Search over biaxial strain in the (10-10) plane for a target volume per atom in ZrMoN2 (R-3m)

At which biaxial strain in the (10-10) plane does the volume per atom of ZrMoN2 (R-3m) come to 10.961 Å³, within 0.010 Å³? Calculations with PBE in CP2K are used to answer this. The available settings were limited to -1.5, -0.75, 0, +0.75 and +1.5 %.

The first run, at +1.5 %, gives 11.221 Å³.

The value so far is too high. Since stretching a crystal usually gives it more volume, the next setting is +0.75 %, which gives 11.152 Å³.

From a linear estimate through the last two runs, the target lies near -1.33 %, so the next run is at -1.5 %, the closest setting available. It gives 10.962 Å³.

That result lies close enough to 10.961 Å³, so no further run is needed.